Search over biaxial strain in the (0001) plane for a target mean nearest-neighbour distance of GaIn3TeSe3 (P3m1)

For GaIn3TeSe3 (P3m1), the biaxial strain in the (0001) plane is varied until the mean nearest-neighbour distance comes to 2.6464 Å within 0.0020 Å. Method: PBE+D3(BJ), program: CP2K. The available settings are limited to -2.4, -1.2, 0, +1.2 and +2.4 %.

The first run is made at 0 %. Result: 2.6658 Å.

Because stretching a crystal usually moves its atoms apart, and the value obtained so far is too high, the search was moved to −1.2 %. This run gave 2.6558 Å.

By a straight line through the two latest results, the target lies at about −2.3 %. The run at −2.4 %, nearest to it, gives 2.6455 Å.

This is within the tolerance, and the search ends.